Search over biaxial strain in the (001) plane for a set minimum direct gap of NaLiCu2Se2 (Immm)

At what biaxial strain in the (001) plane does the minimum direct gap of NaLiCu2Se2 (Immm) reach 0.82 eV, within 0.01 eV? To be settled by PBEsol calculations in the unnamed plane-wave code. Possible settings for the runs: -2, -1, 0, +1 and +2 % only.

Run 1, at -1 %, gives 0.76 eV. Too low so far, and one run does not show which way to move. Second run at +1 %: 0.82 eV. That meets the target of 0.82 eV within tolerance. No further runs needed.